Which of the crystals of three elements has the required entropy at 298 K

Among 11 crystals of three elements, we seek one whose entropy at 298 K is 40.12 J/(K·mol of atoms), to within 0.90 J/(K·mol of atoms). Each candidate is calculated in turn with LDA, using Quantum ESPRESSO. Earlier work has established the mean nearest-neighbour distance of all candidates. The values are as follows.

\begin{tabular}{lrr}
\hline
candidate & structure & mean nearest-neighbour distance (Å) \\
\hline
BaZrO3 & I4/mcm & 2.227 \\
ZrSiO4 & I4\_1/amd & 1.701 \\
Sr4TeS3 & Pm-3m & 3.044 \\
AlBP2 & P-4m2 & 2.096 \\
SrCaS2 & P4/mmm & 2.873 \\
SrPb3S4 & Pm-3m & 2.927 \\
NaAgCl2 & P4/mmm & 2.693 \\
In2AsP & P-4m2 & 2.551 \\
MgCdO2 & P4/mmm & 2.238 \\
BaSr3O4 & Pm-3m & 2.592 \\
LiAlGe & half-Heusler & 2.549 \\
\hline
\end{tabular}

Earlier results for crystals of three elements show that those with a larger mean nearest-neighbour distance mostly have a higher entropy at 298 K as well. This guides the choice of the next candidate. For In2AsP, the first candidate, the entropy at 298 K is found to be 35.12 J/(K·mol of atoms). Too low a value calls for a larger mean nearest-neighbour distance. The next candidate is NaAgCl2, at 2.693 Å, and it yields 39.62 J/(K·mol of atoms). The result matches the target of 40.12 J/(K·mol of atoms) within the tolerance, so this is the crystal we were looking for.